Finding a crystal with a chosen band gap among crystals that contain lutetium

We look for a band gap of 1.12 eV, within 0.20 eV, among 14 crystals that contain lutetium. The candidates are calculated one after the other with PBE, run in VASP. The atomic positions and cell shapes had already been relaxed with PBEsol. The present calculations start from those structures.

The mean atomic mass of every candidate is known beforehand and is shown below.

```
candidate   structure  mean atomic mass (u)
LuPdGe         P6_3mc                 118.0
Lu2GaInO6       P-6m2                  63.0
Lu3InN4          C2/m                  87.0
LuYAl2O6        I-42m                  41.4
LuNbO4           P2/c                  55.3
LiLu4AlSe8      F-43m                  97.5
LuVCd            Fmm2                 112.8
La2LuScO6          Pm                  59.4
LuTa4AgO12        P-1                  66.6
La2LuYO6           Pm                  63.8
Lu2O3            Ia-3                  79.6
LuCd2Pt        P4/mmm                 148.7
LuAlNiRe        F-43m                 111.7
La2LuAlO6          Pm                  57.6
```

A trend from earlier results guides the choice. Among crystals that contain lutetium, those whose mean atomic mass is higher mostly have a band gap that is smaller.

Our first calculation is for LuPdGe. The band gap is 0.00 eV. Too low. To bring the value up, we move to a lower mean atomic mass. The next candidate is LiLu4AlSe8 with 97.5 u, and it gives 0.66 eV. Following the straight line through the last two results leads to a mean atomic mass near 83.2 u. The best match left is Lu2O3, at 79.6 u. Its value is 4.09 eV. A linear estimate from the last two results points to a mean atomic mass of about 95.1 u. Among the remaining crystals, Lu3InN4 is closest at 87.0 u, and it yields 1.22 eV. This crystal meets the target of 1.12 eV. The search took four runs.